## W (bcc): the Drude plasma energy as a function of the biaxial strain in the (001) plane

For W (bcc), the Drude plasma energy is to be brought to 8.11 eV, within 0.04 eV, by varying the biaxial strain in the (001) plane. Calculations with AM05 in VASP supply the values. Only the settings -3, -1.5, 0, +1.5 and +3 % can be computed.

At -3 %, the starting point, the result is 8.42 eV.

A value too high at the extreme setting leaves settings on one side only. Of these, -1.5 % comes next. Its result is 8.10 eV.

The target is reached at -1.5 %, which gives 8.10 eV.